### Searching films that contain tin for a chosen electron affinity

The task is to find a crystal with an electron affinity of 3.203 eV, within 0.100 eV. There are 11 films that contain tin to choose from. We calculate them one by one with LDA in CP2K 2026.2. The structures used here come from an earlier relaxation with PBEsol. The table shows the band gap for each candidate. These values come from earlier calculations.

| candidate | crystal structure | film | band gap (eV) |
|---|---|---|---|
| Si3SnCl(100) | – | 13 Å, H-capped, Cl at the surface | 0.8 |
| Si4GeSn(010) | Imm2 | 8.0 Å, H-capped | 0.9 |
| SiGe2Sn(11-20) | P3m1 | 6.2 Å, H-capped | 1.8 |
| Cd2SnO4(010) | Pbam | 5.0 Å | 0.8 |
| Sc2SnO5(001) | Cmcm | 10.4 Å | 3.2 |
| Sc2Ni2SnTe(11-20) | R3m | 4.3 Å | 0.2 |
| SnPb4Se5(110) | I4/mmm | 12.1 Å | 0.6 |
| Si3Ge2Sn(11-20) | P3m1 | 6.0 Å, H-capped | 1.5 |
| Si2Ge3Sn(11-20) | P3m1 | 6.1 Å, H-capped | 1.4 |
| SnC(10-10) | wurtzite | 6.1 Å, H-capped | 2.5 |
| SnTe(001) | rock salt | 9.4 Å | 0.2 |

The band gap helps us here. In earlier results for films that contain tin, crystals with a larger band gap mostly had a smaller electron affinity.

First we calculate SnTe(001). Its electron affinity is 4.218 eV. This lies above the target. So we move to a larger band gap. Si2Ge3Sn(11-20) has 1.4 eV and gives 3.134 eV. This crystal meets the target of 3.203 eV. The search ends after two runs.